Task: find the pressure at which the minimum direct gap of GeO2 (Pa-3) reaches 1.440 eV, within 0.030 eV. Calculations use PBEsol in Quantum ESPRESSO 7.5. The available settings are limited to 0, 3, 6 and 12 GPa, and no runs are possible in between.

Starting at 0 GPa, the result is 1.149 eV.

Setting 6 GPa was chosen next. The first run, at the end of the available range, had given a value below the target, which leaves only settings on one side. The run with 6 GPa gives 1.427 eV.

That meets the target of 1.440 eV within the set tolerance, so no further runs are needed.